For AlIn3Cu4O8 (C2/m), we search for the biaxial strain in the (001) plane that gives a volume per atom of 13.08 Å³ within 0.02 Å³. The calculations use SevenNet-l3i5 in SevenNet 0.13.0. Calculations are possible at -1.5, -0.75, 0, +0.75 and +1.5 % and at no intermediate or further settings.

The search begins at 0 %, where the result is 13.18 Å³. The value so far is too high. Since stretching a crystal usually gives it more volume, the next run moves to -1.5 %, which gives 12.99 Å³. A straight line through the two latest results crosses the target near -0.79 %. We therefore calculate at -0.75 %, the nearest setting, and get 13.09 Å³. With this value inside the tolerance, no further run is needed.

The runs described so far appear in the following table in the order of their completion.

```
strain (%)  volume per atom (Å³)
0                          13.18
-1.5                       12.99
-0.75                      13.09
```